## A crystal with a wanted band gap among crystals that contain scandium

Suppose a band gap of 3.1 eV is required, within 0.1 eV. Which of 11 crystals that contain scandium provides it? We calculate candidates one at a time, using VASP 6.6.1 with RPBE.

For each candidate, the volume per atom from earlier calculations is listed here.

```
candidate          volume per atom (Å³)
Sc2SeO2 (I4/mmm)                   15.5
ScZnTlC2 (P-4m2)                   18.4
YScAl2N4 (R3m)                     11.0
ScSb (rock salt)                   26.3
ScVSi2O8 (I-4m2)                   10.4
LuScAl2O6 (I-42m)                  10.0
ScFe2BiO6 (R3)                     12.3
Sc3HfN4 (Pm-3m)                    11.7
ScInN2 (Pmmn)                      12.6
ScAl2InN4 (R3m)                    10.6
LaScAl2O6 (R32)                    10.8
```

Among crystals that contain scandium, earlier results show that the band gap is mostly smaller where the volume per atom is larger. This rule guides the search.

To start, we take ScAl2InN4, which gives 1.6 eV. To bring the value up, the next candidate has a smaller volume per atom: LuScAl2O6 (10.0 Å³). It returns 3.1 eV. Since this crystal meets the target, the search is complete after two runs.